## Exercise: the transverse strain of VWSi4 (Cmmm) as a function of the strain along [100] under uniaxial stress

Suppose we need VWSi4 (Cmmm) with a transverse strain of -0.11 %, within 0.01 %. Which strain along [100] under uniaxial stress achieves this? Calculations with r2SCAN in VASP 6.6.1 will tell. Calculations are available only at the following settings: -1, -0.5, +0.5 and +1 %.

The first run, at +0.5 %, gives -0.06 %. The value so far is too high. Because a crystal that is stretched in one direction usually shrinks across it, the next setting should lie on the side this indicates, so we try +1 %. It gives -0.11 %. Here the result meets the target within the tolerance, and the search is complete after two runs.